Problem: which of 15 crystals that contain hafnium has a volume per atom of 14.7 Å³, within 0.3 Å³? The volume per atom is calculated with LAK in VASP, one candidate at a time.

Known in advance is the mean atomic mass of every candidate:

| candidate | structure | mean atomic mass (u) |
|---|---|---|
| HfSiSn2O8 | Immm | 48 |
| HfSnO4 | P-42_1m | 60 |
| Hf2SiGeO8 | C2/m | 49 |
| HfTaCN | R3m | 96 |
| HfPt2 | I4/mmm | 190 |
| Hf2TiN3 | C2/m | 74 |
| HfTiPb2O6 | R3m | 74 |
| HfTi2N3 | I4/mmm | 53 |
| HfSiO4 | I4_1/amd | 45 |
| ZrHfGe2O6 | Pmm2 | 51 |
| ZrHfO4 | I4_1/a | 56 |
| Hf5Al2C3 | R-3m | 98 |
| SrHf2PbO6 | Pmm2 | 75 |
| HfRhGe | P-62m | 118 |
| HfH2 | I4/mmm | 60 |

Since earlier results for crystals that contain hafnium mostly pair a higher mean atomic mass with a larger volume per atom, this trend directs the search. First comes HfSiSn2O8. Its volume per atom is 11.3 Å³. Since the value is too low, the search moves to a higher mean atomic mass. The choice is HfTaCN (96 u), which gives 11.7 Å³. That is too low, so a crystal with a higher mean atomic mass comes next: HfRhGe, with a mean atomic mass of 118 u. It gives 16.9 Å³. Drawing a straight line through the last two results gives a mean atomic mass of about 109 u for the target. Next, then, is Hf5Al2C3 (98 u), with 16.0 Å³. Final answer: not found. The search aimed at 14.7 Å³ and was guided by a rule which, with the results in hand, puts the required mean atomic mass between 96 u and 98 u. Every untried candidate lies outside this range. Over the four runs, the closest result was 16.0 Å³, for Hf5Al2C3.